# Which of the crystals that contain tantalum has the required formation energy?

Which of 11 crystals that contain tantalum has a formation energy of -0.72 eV/atom, to within 0.03 eV/atom? The formation energy is calculated with PET-MAD-S 1.6 in UPET 0.3.1, one candidate at a time. We begin with the volume per atom of each candidate, known from previous calculations and set out below.

```
candidate  structure  volume per atom (Å³)
Ta2CN           Imm2                  11.1
TiTaC2        P4/mmm                  10.7
TaAg2         P6_422                  17.3
TaC         P6_3/mmc                  13.0
HfTa2NbC4        R3m                  11.4
TaNbC2          C2/m                  11.2
ZrTaNb2N4        R3m                  11.2
TaWMo4P6        Pmm2                  14.7
TaNbRu6       P4/mmm                  14.6
Ta2MoSi6        C222                  13.9
ScTaC2      P6_3/mmc                  11.8
```

We are guided by earlier results for crystals that contain tantalum: within this group, a larger volume per atom mostly goes with a higher formation energy. Take TaAg2 first. Its calculated formation energy is 0.57 eV/atom. That is too high, so we turn to a crystal with a smaller volume per atom: ScTaC2, whose volume per atom is 11.8 Å³. It gives -0.71 eV/atom. That matches the target of -0.72 eV/atom, so this crystal is the one sought.